# In search of the right biaxial strain in the (0001) plane: the strain normal to the plane of TaSiC2 (P3m1)

For TaSiC2 (P3m1), I searched for the biaxial strain in the (0001) plane that sets its strain normal to the plane to -0.555 %, within 0.060 %, using PBE in VASP. Only the following settings could be computed: -1, -0.5, +0.5 and +1 %.

I started at -1 % and got 0.555 %. So far the value was too high. It is well established that a crystal that is stretched in a plane usually gets thinner across it, so the next setting to try was -0.5 %, and it gave 0.279 %. Drawing a straight line through the last two results, I expect the target near +1.01 %. I ran the closest available setting, +1 %, and got -0.559 %. This is within the tolerance, so the search is over.